The question is which of 12 crystals of three elements reaches an effective electron mass of 1.37 mₑ to within 0.04 mₑ. Candidates are calculated one after another with N12 in VASP. For each candidate, the band gap is already available from previous calculations, as follows.

```
candidate         structure  band gap (eV)
BaZn3O4                Cmmm            0.6
KTlO                   C2/m            1.2
CaSiO3     cubic perovskite            4.5
SrSnO3               I4/mcm            2.0
Ca3Nb2O8               C2/m            4.4
BaTiO3                  R3m            2.4
BaPdTe               I4_1md            0.4
MgHgS2                 R-3m            1.7
Al3SbAs2               Imm2            1.1
AlAuS2                I-42d            1.2
BaPdO3             P6_3/mmc            1.5
Ga6AsN5                P31m            1.2
```

Earlier work on crystals of three elements shows that a larger band gap is mostly found together with a larger effective electron mass, and this is used to direct the search. The calculation of BaPdO3, as first candidate, yields 1.09 mₑ. This is too low, so a crystal with a larger band gap is taken next: BaTiO3, with 2.4 eV. It gives 1.35 mₑ. This crystal is therefore the one sought, and no further candidates are examined.